# Control of volume per atom in SiC (P6_3mc) by biaxial strain in the (0001) plane

In this example, runs with LDA in Quantum ESPRESSO 7.5 are made at different settings of biaxial strain in the (0001) plane until the volume per atom of SiC (P6_3mc) lies within 0.03 Å³ of 9.92 Å³. For this question, the available settings are -3.6, -2.4, -1.2 and 0 % only.

A first calculation at −3.6 % gives 9.50 Å³. The value so far is too low. Since stretching a crystal usually gives it more volume, the next setting is −2.4 %, which gives 9.71 Å³. A linear estimate gives about −1.2 %. The next run uses the nearest available setting, −1.2 %, and yields 9.92 Å³. The result lies within the tolerance of the target value, and the search stops after three runs.